At which biaxial strain in the (0001) plane does the density of Cd4Te3Se (P3m1) come to 5.782 g/cm³, within 0.010 g/cm³? Calculations with bond-order, run in LAMMPS 22 Jul 2025, are used to settle this. Calculations are limited to a fixed set of settings, namely -2, -1, 0, +1 and +2 %.

The search begins at 0 %, where the calculation gives 5.853 g/cm³. The latest result is too high. The next setting is taken from the side indicated by the fact that stretching a crystal usually lowers its density, so the search proceeds to +2 %, where the value is 5.710 g/cm³. Following a straight line through the previous two runs, the target should lie near +1.0 %. The nearest setting that can be used is +1 %, and it yields 5.780 g/cm³. The result is within the tolerance, so the workflow accepts it and stops the search.

The following table gathers the runs from the preceding steps, kept in the order in which they were made.

| strain (%) | density (g/cm³) |
|---|---|
| 0 | 5.853 |
| 2 | 5.710 |
| 1 | 5.780 |